**ZrHfN2 (C2/m): finding the right share of N replaced by C for a target lattice parameter a**

What share of N replaced by C puts the lattice parameter a of ZrHfN2 (C2/m) at 10.658 Å? Within 0.004 Å is good enough. We try settings one by one with r2SCAN in VASP 6.6.1. Runs are possible at 0, 6.25, 12.5 and 25 %. That's the full list.

Start with 25 %. It comes out at 10.729 Å. The first run used the extreme setting. Its value came out too high. That leaves one direction. We try 6.25 % and get 10.669 Å.

The straight line through the last two results reaches the target near 2.8 %. So next is 0 %, the closest we have. That gives 10.655 Å. This one is within the tolerance. So we are finished. It took three runs.